The question is which of 14 films that contain aluminium has an electron affinity of 3.87 eV, within 0.08 eV. The electron affinity is calculated with PBE in VASP 6.6.1, for one candidate at a time. The structures used here come from an earlier relaxation with PBEsol.

The following table collects known values. It lists the band gap of each candidate, as found in earlier calculations.

| candidate | crystal structure | film | band gap (eV) |
|---|---|---|---|
| Al2Ga3P4N(11-20) | R3m | 7.5 Å | 1.5 |
| Al2GaInN4(100) | I-4 | 11.4 Å | 0.4 |
| Li3Al3Br2F10(110) | – | 9 Å, Br at the surface | 4.6 |
| Al2GaAs3(100) | I-4m2 | 4.0 Å | 1.8 |
| Al3Sb2P(100) | Cmc2_1 | 12.5 Å | 1.2 |
| Al2BAs3(11-20) | P3m1 | 3.8 Å | 1.5 |
| Al5InAs6(010) | Cm | 18.3 Å | 0.9 |
| AlIn3N4(10-10) | – | 12 Å, Al at the surface | 0.5 |
| NbAlO4(001) | C2/m | 18.5 Å | 3.2 |
| AlIn2SbP2(100) | Imm2 | 10.5 Å | 0.7 |
| AlIn2Sb2P(010) | Imm2 | 8.8 Å | 0.4 |
| LiAlO2(001) | P4_12_12 | 9.4 Å | 3.9 |
| GaAlN2(11-20) | – | 8 Å, Ga at the surface | 2.2 |
| Y3AlN4(11-20) | R-3m | 8.3 Å | 0.5 |

Earlier results for films that contain aluminium show that those with a larger band gap mostly have a smaller electron affinity. This guides the choice. First, LiAlO2(001) is calculated. The result is 2.44 eV. This lies below the target. A crystal with a smaller band gap is tried next: Al3Sb2P(100), at 1.2 eV. The result is 3.91 eV. This crystal fits. Two runs were made in all.